Among 10 crystals that contain tellurium, one with a Debye temperature of 325 K, within 6 K, was sought. Each candidate was calculated in turn with SevenNet-0 in SevenNet. Known values of mean atomic mass for the candidates are listed below.

| candidate | structure | mean atomic mass (u) |
|---|---|---|
| Zn3Te2Se | I-4m2 | 88.4 |
| Mg4Te2SeS | Pm | 57.9 |
| Be7HgTe2S6 | P3m1 | 44.5 |
| ZnSnTeSe | R3m | 97.7 |
| MgPdTe4 | P2_1/c | 106.9 |
| La8TeSe2SO8 | C2/m | 77.8 |
| Ga2CuAgTeSe3 | P1 | 84.4 |
| Bi4TeSeO4 | Cmmm | 110.6 |
| Cd2TeS | P3m1 | 96.1 |
| ZnCd3TeSe3 | R3m | 95.9 |

The choice of the next candidate was guided by earlier results for crystals that contain tellurium: in these, a higher mean atomic mass was mostly found together with a lower Debye temperature.

The first candidate was Ga2CuAgTeSe3, with a Debye temperature of 184 K. The result was below the target, and the next candidate was chosen with a lower mean atomic mass. This was Mg4Te2SeS (57.9 u), which gave 236 K. This was too low, so a crystal with a lower mean atomic mass came next: Be7HgTe2S6, with a mean atomic mass of 44.5 u. It gave 327 K. This was the crystal that had been looked for, and the search ended after three runs.